**Pressure as a control on the mean nearest-neighbour distance of CrN (I4/mmm)**

This search looks for the pressure that brings the mean nearest-neighbour distance of CrN (I4/mmm) to 2.0462 Å within 0.0010 Å. All runs use PBE in Quantum ESPRESSO 7.5. Only the settings 0, 2.5, 5 and 10 GPa were available for the runs.

At 2.5 GPa, the first run yields 2.0533 Å. It is known that pressure usually brings the atoms closer together. With the current value too high, this points to 10 GPa, and the result there is 2.0346 Å.

According to a straight line through the two latest runs, the target should be met near 5.3 GPa. The nearest setting, 5 GPa, gives 2.0468 Å. With this value inside the tolerance, the search stops after three runs.